Our aim was to find a candidate among 11 crystals that contain antimony with a maximum zone-centre phonon frequency without LO shift within 20.0 cm⁻¹ of 274.9 cm⁻¹. The calculations were done one crystal at a time in VASP with PBEsol.

We start from the bulk moduli of the candidates, which were calculated before:

| candidate | structure | bulk modulus (GPa) |
|---|---|---|
| YNiSb | half-Heusler | 100.99 |
| InSb | zinc blende | 42.59 |
| NbAl2SbO8 | Cm | 180.65 |
| Al3SbAs2 | P3m1 | 64.23 |
| Al2Ga2Sb3P | Pm | 57.27 |
| BiSbTe2Se | C2 | 26.39 |
| Sb2TeSeS | P2_1/m | 27.78 |
| K2SrSb2O7 | I4/mmm | 94.28 |
| Al4Sb2AsP | Pm | 64.34 |
| Al3Sb2As | P3m1 | 58.01 |
| Ga3SbAsP | P3m1 | 65.37 |

Previous results for crystals that contain antimony suggest that the bulk modulus and the maximum zone-centre phonon frequency without LO shift tend to rise together: a higher bulk modulus mostly means a higher maximum zone-centre phonon frequency without LO shift. We let this guide our choice.

1. For Al4Sb2AsP, our first candidate, we get a maximum zone-centre phonon frequency without LO shift of 403.6 cm⁻¹.
2. Since this is too high, the next candidate should have a lower bulk modulus. We chose InSb (42.59 GPa) and got 172.9 cm⁻¹.
3. The linear estimate from the last two results is a bulk modulus of about 52.21 GPa. We chose Al2Ga2Sb3P, the nearest of those left at 57.27 GPa, and got 399.6 cm⁻¹.

We made three runs in total and did not find the crystal we were after. From what we have seen so far, and following the rule that guided the search, its bulk modulus should be somewhere between 42.59 GPa and 57.27 GPa. Unfortunately, no candidate we have not tried yet lies between those two values. The best we managed was 172.9 cm⁻¹, for InSb.